Using VASP 6.6.1 with r2SCAN0, candidates from 9 crystals of three elements are calculated one by one until one has a band gap of 0.9 eV within 0.1 eV. Structures used here were relaxed beforehand with HSE06+D3.

The table below lists the mean atomic mass of each candidate, which is already known.

\begin{tabular}{lrr}
\hline
candidate & structure & mean atomic mass (u) \\
\hline
Sb2Te2Se & R-3m & 116 \\
AlIn3Se4 & P1 & 86 \\
AlGa3Te10 & P1 & 108 \\
Bi2Te2Se & R-3m & 150 \\
H7C11N & P2\_1/c & 8 \\
Al3GaTe10 & P1 & 102 \\
AlIn3Se4 & Cm & 86 \\
AlGaTe5 & Cm & 105 \\
FeC5O5 & C2/c & 18 \\
\hline
\end{tabular}

Earlier results for crystals of three elements show that those with a higher mean atomic mass mostly have a smaller band gap. This guides the choice. A first calculation, for AlGaTe5, returns 1.9 eV. Above target, so the search moves to a higher mean atomic mass: Sb2Te2Se at 116 u gives 0.9 eV. That matches the target of 0.9 eV, so this is the crystal the search was looking for. Total: two runs.